Crystals that contain zinc screened for a target minimum direct gap

The question is this. Which of 11 crystals that contain zinc has a minimum direct gap of 1.04 eV, within 0.09 eV? The minimum direct gap is calculated for one candidate at a time, with HSE06@PBE in GPAW. A prior relaxation with PBE provided the crystal structures. For every candidate, the mean atomic mass is already known. The table lists it.

| candidate | mean atomic mass (u) |
|---|---|
| MgZnCl4 (I4_1/amd) | 38.58 |
| Zn2CdHgSe4 (P-42m) | 94.96 |
| Zn3TeSe2 (Imm2) | 80.28 |
| Li6ZnO4 (P4_2/nmc) | 15.55 |
| Li2ZnSnS4 (I-42m) | 40.78 |
| Mg3Zn5O8 (Amm2) | 32.99 |
| Zn3P2 (Ia-3) | 51.62 |
| YZnAsO (P4/nmm) | 61.30 |
| Li4Zn4AsP3 (P-43m) | 38.09 |
| CaZn3O4 (Amm2) | 37.53 |
| ZnO (P6_422) | 40.69 |

Earlier results for crystals that contain zinc show a pattern. Those with a higher mean atomic mass mostly have a smaller minimum direct gap. This guides the choice of candidates.

1. First, ZnO is calculated. Its minimum direct gap is 2.36 eV.
2. The result lies above the target. We therefore turn to a crystal with a higher mean atomic mass: YZnAsO, at 61.30 u. Its value is 1.93 eV.
3. This is too high. The next candidate should have a higher mean atomic mass. We take Zn3TeSe2, with a mean atomic mass of 80.28 u. It gives 1.81 eV.
4. Too high. We move to a higher mean atomic mass and select Zn2CdHgSe4, with 94.96 u. There the value is 1.13 eV.

The target is reached with Zn2CdHgSe4, at 1.13 eV. In total, four runs were needed.